We asked at which biaxial strain in the (001) plane the density of ZnCd4Te5 (Imm2) reaches 5.79 g/cm³, to within 0.01 g/cm³, and answered this with r2SCAN calculations in VASP 6.6.1. The setting can take only the values -3, -2, -1 and 0 %, and no other values were available for the calculations.

The first run, at 0 %, gives 5.66 g/cm³. At this point the value is too low. It is known that stretching a crystal usually lowers its density. Following this, we chose -2 %, which gives 5.75 g/cm³. Fitting a straight line to the last two points gives an estimate of about -2.9 %. The next run is at the nearest available setting, -3 %, and gives 5.80 g/cm³. With this, the target of 5.79 g/cm³ is met within the tolerance, and the search is finished after three runs.